Which of the zinc-doped crystals comes closest to a target maximum gap near the Fermi level?

Problem: among 13 zinc-doped crystals, find one with a maximum gap near the Fermi level within 0.2 eV of 1.1 eV. Method: r2SCAN, in VASP 6.6.1, calculating one candidate after another. Before the search, we gather the distance to the site's neighbours of each candidate from earlier calculations into a table.

| candidate | crystal structure | defect | mean distance to neighbours (Å) |
|---|---|---|---|
| AlInAs2 | P-4m2 | Zn-doped, cell of 32 atoms | 2.47 |
| VCu3Se4 | P-43m | Zn-doped, cell of 32 atoms | 2.44 |
| CdP2 | Pna2_1 | Zn-doped, cell of 24 atoms | 2.44 |
| Cd2HgTe3 | Pm | Zn-doped, cell of 24 atoms | 2.69 |
| Al2GaSb3 | P3m1 | Zn-doped, cell of 36 atoms | 2.64 |
| NaBiF4 | R-3m | Zn-doped, cell of 24 atoms | 2.30 |
| NaNO3 | R-3c | Zn-doped, cell of 40 atoms | 2.14 |
| Cd3HgS4 | P-43m | Zn-doped, cell of 32 atoms | 2.36 |
| In2AsP | R3m | Zn-doped, cell of 28 atoms | 2.44 |
| InGeSbTe4 | – | Zn-doped, sheet, cell of 28 atoms | 3.25 |
| AlInSbAs | R3m | Zn-doped, cell of 28 atoms | 2.58 |
| GaAlP2 | P-4m2 | Zn-doped, cell of 32 atoms | 2.36 |
| MgO | rock salt | Zn-doped, cell of 32 atoms | 2.13 |

Among zinc-doped crystals, a larger distance to the site's neighbours mostly goes with a smaller maximum gap near the Fermi level, according to earlier results. This helps us choose the next candidate.

The first candidate is Zn-doped NaNO3, and its maximum gap near the Fermi level comes out as 3.2 eV. This is too high, so we turn to a crystal with a larger distance to the site's neighbours: Zn-doped AlInAs2, with 2.47 Å. It gives 1.1 eV. The result fits the target of 1.1 eV, so this is the crystal we wanted. In all, the search took two runs.